Aim: among 8 crystals that contain silicon, find one with an effective hole mass of 1.593 mₑ, within 0.040 mₑ. Candidates are calculated one by one with PBE+D3 in CP2K 2026.2. All structures had been relaxed with PBEsol prior to the calculations. Known band gap per candidate, taken from previous calculations:

| candidate | structure | band gap (eV) |
|---|---|---|
| Mg2SiGeN4 | Pc | 3.51 |
| SiGe2SnO8 | Pm | 1.61 |
| Si2As2O | Cmc2_1 | 1.09 |
| Si3SnO8 | Immm | 3.44 |
| Si2P2O | Cmc2_1 | 1.38 |
| SiSnC2 | P6_3mc | 1.68 |
| Mg4Si3GeN8 | P1 | 3.78 |
| ZnSiN2 | R3m | 0.92 |

For crystals that contain silicon, band gap and effective hole mass have mostly risen together in earlier results: a larger band gap, a larger effective hole mass. Candidates are picked accordingly.

First candidate: Si2P2O, with an effective hole mass of 0.732 mₑ. A larger band gap should raise the result. Candidate Mg2SiGeN4 (3.51 eV) gives 1.588 mₑ. This crystal meets the target within tolerance, found after two runs. End of search.